The aim is to find the biaxial strain in the (001) plane at which MnZn3 (P4/mmm) has a maximum atomic spin moment of 2.775 μB, to within 0.007 μB. Calculations use PBE in VASP 6.6.1. All structures had first been relaxed using PBEsol. The choice of setting is limited to -0.8, 0, +0.8 and +1.6 %.

We start at 0 %. The result is 2.688 μB. The value is below the target. To find the direction, we run at -0.8 % and get 2.637 μB. A straight line through the last two runs reaches the target at about +1.36 %. The nearest available setting is +1.6 %. It gives 2.777 μB. The target is met within the tolerance, and the search is complete.